Runs with PBEsol in Quantum ESPRESSO are used to pin down the biaxial strain in the (001) plane at which the band gap of HfO2 (P4_2/nmc) equals 4.622 eV, to within 0.005 eV. Worth bearing in mind that runs are limited to -3, -2, -1 and 0 %.

A first calculation at 0 % comes out at 4.636 eV.

Value too high on the first run, at the limit of the range. With only one side left to try, -2 % is the obvious next step. It returns 4.583 eV.

Between -2 % and 0 % the value passes the target, so -1 % is tried next. Result: 4.613 eV.

Closing this one unmatched. -1 % is the closest result (4.613 eV), but like its neighbour it sits outside the tolerance. Since 4.622 eV lies between the results for -1 % and 0 %, a straight-line estimate puts it at about -0.6 %.